Finding the strain along [0001] under uniaxial stress at which CrB2 (P6/mmm) reaches a set volume per atom

At which strain along [0001] under uniaxial stress does the volume per atom of CrB2 (P6/mmm) reach 7.431 Å³, within 0.005 Å³? PBEsol calculations in VASP answer this. Calculations are available only at -1, -0.5, 0, +0.5 and +1 %.

At 0 %, the first run yields 7.410 Å³. So far the result is too low. Because stretching a crystal usually gives it more volume, the search moves to +0.5 %. The result there is 7.433 Å³. This matches the target within the tolerance. The search ends here, after two runs.